Among 11 crystals of space group P2/m that contain iodine, which one has a formation energy of −1.454 eV/atom, within 0.040 eV/atom? Calculations with PBE+D3(BJ) in VASP check one candidate at a time.

Each candidate has a known mean nearest-neighbour distance from earlier calculations. See the table.

| candidate | mean nearest-neighbour distance (Å) |
|---|---|
| NbAlAs2I2 | 2.6251 |
| NbBiP2I2 | 2.6357 |
| NbAlP2I2 | 2.5517 |
| NbInP2I2 | 2.6097 |
| MgZnI4 | 2.8642 |
| LaYGeI2 | 3.0415 |
| MgPb3I8 | 3.1023 |
| NbGaP2I2 | 2.5628 |
| ScNbP2I2 | 2.5906 |
| InAgI4 | 2.9432 |
| ScAgI4 | 2.8996 |

Earlier results for crystals of space group P2/m that contain iodine help here. In these, the formation energy is mostly lower when the mean nearest-neighbour distance is larger. First candidate: MgZnI4. Result: −1.061 eV/atom. The value is too high. A larger mean nearest-neighbour distance should help, so we try LaYGeI2 (3.0415 Å). It gives −1.448 eV/atom. So this is the crystal we wanted. It meets −1.454 eV/atom.